### Finding the share of Te replaced by S at which Sb4Te3Se3 (C2/m) reaches a target formation energy

Using GPAW with PBE+D3(BJ), we search for the share of Te replaced by S that gives Sb4Te3Se3 (C2/m) a formation energy of -0.177 eV/atom, accepting any result within 0.006 eV/atom of this value. Runs are available at 0, 33.3, 66.7 and 100 % and at no other setting.

At 100 %, the starting point of the search, the result is -0.304 eV/atom. The extreme setting used in the first run produced a value that was too low, which leaves only one side of the range open. The run with 66.7 % follows and gives -0.276 eV/atom. Since the previous step was in the right direction but too short, we proceed to 0 %, where the result is -0.177 eV/atom. With this value inside the tolerance, the search is complete after three runs.